To find the pressure at which Ba3B2As4 (P2_12_12_1) has a band gap of 0.6 eV, within 0.1 eV, a series of HSE06@PBE calculations was run in GPAW 26.7.0. All crystals were first relaxed with PBEsol, and the calculations were then performed on the relaxed structures. Runs can be performed at 0, 2, 4, 6 and 8 GPa, and at no settings in between.

Starting from 0 GPa, the first result is 1.9 eV. The opening run sat at one end of the available settings, and the value it produced was too high. The remaining candidates all lie on one side, so 4 GPa comes next. Its result is 1.4 eV. From the last two runs, a linear estimate puts the target at about 10.4 GPa. The closest setting available is 8 GPa, and there the result is 0.6 eV. That value is close enough to the target of 0.6 eV, and no further runs are needed.